Finding the pressure that gives Rh (fcc) a chosen change in volume per atom

At which pressure does the change in volume per atom of Rh (fcc) come to -0.8 %, within 0.1 %? This is answered with PET-OMAD-S in UPET. The available runs are limited to 2, 4, 6 and 8 GPa.

The search starts at 6 GPa. This gives -2.2 %. The result is too low, but one run cannot show which way to move. A second run at 8 GPa gives -2.7 %. A straight line through the last two points crosses the target at about 0.4 GPa. The run at 2 GPa, the nearest setting, gives -0.8 %. This is within the tolerance. The search ends here.

The table that follows summarises the runs. Their order is the order of calculation.

| pressure (GPa) | change in volume (%) |
|---|---|
| 6 | -2.2 |
| 8 | -2.7 |
| 2 | -0.8 |